The task is to find the biaxial strain in the (001) plane at which NaLiO (P4/nmm) has a volume per atom of 9.80 Å³. A result within 0.02 Å³ counts. We use PBE+D3(BJ) in SIESTA. Our choice is limited to -2.4, -1.6, -0.8 and 0 %. Any other setting is outside what we can compute.

First try: -1.6 %. This gives 9.71 Å³. We are too low at the moment. Recall that stretching a crystal usually gives it more volume. This points us to -0.8 %, which gives 9.81 Å³. That meets the tolerance. No further runs are needed.